Target: a minimum direct gap of 3.774 eV, within 0.100 eV. Candidates: 11 crystals that contain oxygen. Each is calculated in turn with r2SCAN in VASP 6.6.1. The table below gives the formation energy of every candidate. These values come from earlier calculations.

| candidate | structure | formation energy (eV/atom) |
|---|---|---|
| BaSr2Hf3O9 | P-3m1 | -3.729 |
| Sr2TaBiO6 | R-3 | -2.787 |
| MgZnO2 | P-4m2 | -2.281 |
| ScInCu2O4 | P2/m | -1.967 |
| SrBiIO2 | Cmcm | -2.087 |
| AlGa3O6 | R-3 | -2.409 |
| Ba2HfO4 | I4/mmm | -3.508 |
| TaIrO4 | P2_1/c | -1.961 |
| SiGeO4 | I4_1md | -2.365 |
| CaVAsO6 | Cm | -2.328 |
| PbGeO3 | cubic perovskite | -1.520 |

For crystals that contain oxygen, earlier results indicate that the minimum direct gap is mostly smaller where the formation energy is higher. The search uses this to decide which candidate to try. First candidate: AlGa3O6, with 4.329 eV. Too high. Next is a crystal with a higher formation energy, SrBiIO2 at -2.087 eV/atom. Result: 3.742 eV. This is the one that was looked for, with the target of 3.774 eV met.